# Screening crystals of space group P3m1 that contain nitrogen for a given quasiparticle mass enhancement

Here 14 crystals of space group P3m1 that contain nitrogen are screened for a quasiparticle mass enhancement of 1.163, within 0.010. The quasiparticle mass enhancement of each candidate is computed separately with PBEsol+DMFT in w2dynamics. The structures were not relaxed at the level used here. They were relaxed beforehand with r2SCAN. DMFT describes the paramagnet at 600 K. The maximum instantaneous d-shell moment of each candidate is known from earlier calculations. The following table lists these values.

| candidate | max. instantaneous moment of a d shell (μB) |
|---|---|
| ZrHfTiN3 | 1.43 |
| Ta2V2CN | 1.85 |
| ZrNb2WN4 | 1.58 |
| YNbN2 | 1.59 |
| TiMo3CN3 | 1.70 |
| ZrHf2VN4 | 1.80 |
| Ti2Ta2CN | 1.56 |
| HfNbAlN3 | 1.61 |
| Ta2Nb2CN3 | 1.64 |
| ZrTaNb2N4 | 1.57 |
| Ta2WMoN4 | 1.65 |
| Ta2VWN4 | 1.69 |
| ZrHfRuN3 | 1.29 |
| TiCoN2 | 1.70 |

For crystals of space group P3m1 that contain nitrogen, earlier results link maximum instantaneous d-shell moment and quasiparticle mass enhancement. Those with a larger maximum instantaneous d-shell moment mostly have a larger quasiparticle mass enhancement. This relation guides the choice. The first candidate, ZrHfRuN3, gives 1.022. Since the result is too low, ZrHfTiN3 is chosen next for its larger maximum instantaneous d-shell moment of 1.43 μB. It yields 1.104. Line through the last two results: maximum instantaneous d-shell moment ≈ 1.53 μB. Nearest candidate left is Ti2Ta2CN at 1.56 μB. It gives 1.144. A straight line through the last two results puts the target at a maximum instantaneous d-shell moment of about 1.62 μB. Of the crystals left, HfNbAlN3 comes nearest (1.61 μB) and gives 1.095. The result for HfNbAlN3 runs against the expected trend. Thus the maximum instantaneous d-shell moment is not the only factor. Being below the target, this calls for a candidate with a larger maximum instantaneous d-shell moment. Ta2WMoN4, at 1.65 μB, gives 1.053. The result for Ta2WMoN4 moved away from the target, against the rule of thumb. The maximum instantaneous d-shell moment is therefore not all that counts. A result that is too low calls for a larger maximum instantaneous d-shell moment. The candidate TiMo3CN3 has 1.70 μB. It yields 1.161. With this result, the target of 1.163 is met within the tolerance. The crystal sought has thus been found.